## Adjusting share of Se replaced by Te to reach a chosen mean nearest-neighbour distance in PbSe (rock salt)

Target: a mean nearest-neighbour distance of 3.2408 Å for PbSe (rock salt), within 0.0090 Å. To get there, the share of Se replaced by Te is changed and each run is calculated in VASP with PBE. Calculations are limited to 0, 25, 50, 75 and 100 %.

At 100 % the result is 3.2847 Å.

Too high on the first run, which already used an extreme setting. The remaining choices all lie on one side. Trying 75 %: 3.2465 Å. This meets the target of 3.2408 Å. Search ends.